We search for the pressure that brings the Fermi velocity of Ce3Ga (Cu3Au type) to 1.478 ×10⁵ m/s, with a tolerance of 0.004 ×10⁵ m/s. Each run uses PBE+SOC in FLEUR MaX-R8.1. The crystal structures were relaxed with LDA before these calculations. The calculations can be set up for the following settings and no others: 0, 0.5, 1, 1.5 and 2 GPa.

A first run at 0.5 GPa returns 1.416 ×10⁵ m/s. This is too low, and one run does not show which way to go. A second run at 1.5 GPa gives 1.456 ×10⁵ m/s.

The last two runs define a line that meets the target near 2.05 GPa. Running at 2 GPa, the nearest setting, gives 1.476 ×10⁵ m/s. The value is close enough to the target, so the search ends after three runs.